### Which strain along [010] under uniaxial stress gives TaW2 (Fmmm) the right volume per atom

Here we're looking for the strain along [010] under uniaxial stress that gives TaW2 (Fmmm) a volume per atom of 16.221 Å³, within 0.006 Å³. The calculations are done with PET-OMAD-S in UPET. Keep in mind that the choices are -0.75, 0, +0.75 and +1.5 %. We can't do a run at any other setting.

We start at 0 % and get 16.264 Å³. The value so far is too high, and we know that stretching a crystal usually gives it more volume. That points us to -0.75 %, which gives 16.223 Å³. That lands inside the tolerance around the target of 16.221 Å³, so we stop.